## Pressure as a means of setting the density of Ga2O3 (C2/m)

The aim is to find, by calculation with PET-OMat-S in UPET, the pressure for which the density of Ga2O3 (C2/m) equals 5.694 g/cm³ within 0.010 g/cm³. Calculations are available at 0, 1.5, 3 and 6 GPa and at no other settings.

Starting at 1.5 GPa gives a value of 5.715 g/cm³. The value so far is too high. Since pressure raises the density, the next setting is 0 GPa, which gives 5.660 g/cm³. Although the results for the neighbouring settings 0 GPa and 1.5 GPa enclose the target of 5.694 g/cm³, both remain outside the tolerance. The best of them is 1.5 GPa, which gives 5.715 g/cm³. By linear interpolation the target would be reached at about 0.9 GPa.